LaAgTeS (P2_1/c): the biaxial strain in the (010) plane that gives a chosen strain normal to the plane

At which biaxial strain in the (010) plane does the strain normal to the plane of LaAgTeS (P2_1/c) reach 1.398 %, within 0.100 %? Calculations with PBE in VASP 6.6.1 answer this. Calculations can be done at -1.6, -0.8, +0.8 and +1.6 % and at no other setting.

Starting at +1.6 %, the result is -1.322 %. It is known that a crystal that is stretched in a plane usually gets thinner across it. With the current value too low, the search continues at +0.8 %, which yields -0.673 %. The last two runs, joined by a straight line, point to about -1.75 %. At -1.6 %, the nearest setting available, the result is 1.403 %. The result lies close enough to 1.398 %, so the search stops after three runs.